Mg3BN3 (P4/mmm): finding the biaxial strain in the (001) plane that gives the wanted band gap

To find the biaxial strain in the (001) plane at which the band gap of Mg3BN3 (P4/mmm) comes to 1.21 eV, give or take 0.02 eV, I did a series of HSE06 runs in VASP 6.6.1. The only settings available for runs are -2, -1, 0, +1 and +2 %.

I began with 0 % and got 1.32 eV. The result is too high. I made a second run at +2 % to find the direction, and it gives 1.11 eV. A straight line through the last two runs reaches the target at about +1.0 %. The nearest setting available is +1 %, which gives 1.22 eV. That is within the tolerance, so the search ends here.